This brief records a search among 10 crystals with the rutile structure for a minimum direct gap of 2.296 eV (tolerance 0.200 eV). Each candidate is calculated in turn with Quantum ESPRESSO at the PBE level. The table below lists the volume per atom of each candidate, taken from previous calculations.

| candidate | volume per atom (Å³) |
|---|---|
| CaF2 | 16.4 |
| PbCl2 | 34.6 |
| CdF2 | 16.1 |
| HfO2 | 12.8 |
| CaCl2 | 29.1 |
| PbI2 | 47.9 |
| ZrO2 | 13.1 |
| MgF2 | 11.4 |
| MgCl2 | 22.6 |
| BeF2 | 8.0 |

For crystals with the rutile structure, previous results indicate that the minimum direct gap is mostly smaller where the volume per atom is larger. The choice of candidates is guided accordingly.

1. MgCl2 is calculated first. Its minimum direct gap is 4.490 eV.
2. Since the value exceeds the target, the next candidate has a larger volume per atom. This is PbCl2 (34.6 Å³), which yields 3.231 eV.
3. A linear estimate places the target at a volume per atom of about 43.5 Å³. The closest remaining choice, PbI2 with 47.9 Å³, returns 2.192 eV.

The result for PbI2, 2.192 eV, is within tolerance, completing the search after three runs.